**Screening of crystals that contain aluminium for a specified band gap**

We sought to identify which of 10 crystals that contain aluminium has a band gap of 0.6 eV, to within 0.1 eV, by calculating the band gap of one candidate at a time with PBEsol+D3(BJ) in SIESTA. The mean atomic mass, which is already known for every candidate, is listed below.

| candidate | structure | mean atomic mass (u) |
|---|---|---|
| AlH3 | Pnnm | 8 |
| Al3Ga2As5 | I-4m2 | 60 |
| ZnAlAsSe | R3m | 62 |
| AlIn2As2P | Imm2 | 73 |
| Ga3AlAs4 | I-42m | 67 |
| AlInSbAs | P-4m2 | 85 |
| AlGa6Sb2As5 | Cm | 76 |
| AlBSbP | P3m1 | 48 |
| Al2O3 | R-3c | 20 |
| AlGa2SbAs2 | I-4m2 | 73 |

For crystals that contain aluminium, previous calculations indicate that those with a higher mean atomic mass mostly have a smaller band gap, and the next candidate was chosen on this basis.

Al2O3 was calculated first, with a band gap of 6.1 eV. The result lies above the target. The next candidate, AlGa6Sb2As5, has a higher mean atomic mass (76 u) and gave 0.3 eV. To raise the value, a candidate with a lower mean atomic mass was selected. AlIn2As2P, with 73 u, gave 0.7 eV. As the value lies within the tolerance, this is the crystal sought, found after three runs.